Our goal is a crystal with a shear modulus of 127 GPa, within 5 GPa, chosen from 13 crystals of two elements. The calculations use PET-OMat-S in UPET, and we run them for one candidate at a time. Earlier calculations give us the mean nearest-neighbour distance of every candidate. These values are collected in the following table.

| candidate | structure | mean nearest-neighbour distance (Å) |
|---|---|---|
| NaIn3 | Fm-3m | 3.27 |
| TaCo3 | Cu3Au type | 2.57 |
| Fe7Si4 | P-6m2 | 2.32 |
| WN | NiAs type | 2.20 |
| LaAg2 | P6/mmm | 2.99 |
| Fe4W | I4/m | 2.45 |
| Cr2Te3 | R-3 | 2.73 |
| InNi3 | I4/mmm | 2.61 |
| Cr3Si | Pm-3n | 2.32 |
| Al2Ru | Fddd | 2.59 |
| WMo6 | C2/m | 2.74 |
| Ta8Co | I4/mmm | 2.79 |
| NiAg7 | Cmmm | 2.85 |

Let us use what is already known about crystals of two elements. For these crystals, earlier results show that a larger mean nearest-neighbour distance mostly comes with a lower shear modulus, and this helps us decide which candidate to try.

First we take WMo6, for which the shear modulus is 116 GPa. Since the value is too low, a crystal with a smaller mean nearest-neighbour distance is chosen next. This is Cr2Te3, with 2.73 Å, and it gives 26 GPa. The result for Cr2Te3 moved away from the target, against the rule of thumb. So the mean nearest-neighbour distance is not all that matters here. We continue the search. Since the value is too low, a crystal with a smaller mean nearest-neighbour distance is chosen next. This is WN, with 2.20 Å, and it gives 129 GPa. That is within the tolerance, which means we have found the crystal we wanted.